## Screening films with (11-20) faces for a desired ionisation energy

Calculations with HSE06@PBE in GPAW 26.7.0 are made for one candidate after another, to find which of 15 films with (11-20) faces has an ionisation energy of 4.70 eV within 0.20 eV. The structures used were those relaxed previously with PBEsol, a separate method.

The band gap of every candidate is known from previous calculations and is tabulated as follows.

| candidate | crystal structure | film | band gap (eV) |
|---|---|---|---|
| Ca2SbBr(11-20) | P-6m2 | 5.3 Å | 2.116 |
| InF3(11-20) | R-3c | 13.5 Å | 5.154 |
| GeSnTeS(11-20) | R3m | 8.3 Å | 1.081 |
| AlAs(11-20) | wurtzite | 6.0 Å | 1.625 |
| Al3SbAs2(11-20) | P3m1 | 6.2 Å | 0.662 |
| AlBN2(11-20) | P3m1 | 8.6 Å | 3.905 |
| GaAlP2(11-20) | R3m | 7.7 Å | 1.989 |
| AlIn2P3(11-20) | P3m1 | 8.1 Å | 2.057 |
| Al2AsP(11-20) | P3m1 | 15.7 Å | 2.258 |
| K4PdPt(11-20) | R-3m | 8.0 Å | 1.058 |
| LiGaO2(11-20) | R-3m | 4.4 Å | 3.648 |
| GaInS3(11-20) | R3c | 9.5 Å | 1.917 |
| Zn3HgS4(11-20) | P3m1 | 5.8 Å | 3.183 |
| Be2CdHgS4(11-20) | P3m1 | 9.3 Å | 2.558 |
| Ca2HN(11-20) | P-3m1 | 10.4 Å | 1.732 |

The choice is guided by earlier results for films with (11-20) faces: in these, a larger band gap mostly accompanies a higher ionisation energy.

The calculation for GaAlP2(11-20), the first candidate, gives an ionisation energy of 6.01 eV.

Since the result is too high, GeSnTeS(11-20) is chosen next for its smaller band gap of 1.081 eV. The result is 4.85 eV.

This crystal fulfils the requirement. No further candidates are examined.